Target: a band gap of 4.032 eV for GaN (wurtzite), within 0.020 eV. The setting varied is pressure, and each run uses PBE0@PBE in GPAW. All structures were relaxed with PBEsol before these calculations. The available settings are limited to 0, 4, 8 and 12 GPa.

Starting at 0 GPa gives 3.863 eV. An extreme setting was tried first and gave too low a value. The remaining options all lie on one side, so 8 GPa comes next: 4.187 eV. A straight line through the last two runs reaches the target at about 4.2 GPa. The nearest available setting is 4 GPa, which gives 4.031 eV. That meets the target of 4.032 eV within the tolerance, and the search stops after three runs.